Setting strain along [001] under uniaxial stress so that PtMo (Pmma) has the wanted uniaxial stress

Search over strain along [001] under uniaxial stress for PtMo (Pmma): the uniaxial stress should come to 3.930 GPa within 0.400 GPa. Calculations: OFR2, VASP. The available settings are -1, -0.5, +0.5 and +1 %, and no runs can be made at other values.

At +0.5 % the calculation gives 2.075 GPa. The value so far is too low. Since more stretching needs more tensile stress, the next setting is +1 %, which gives 4.067 GPa. That is near enough to 3.930 GPa, so the search ends after two runs.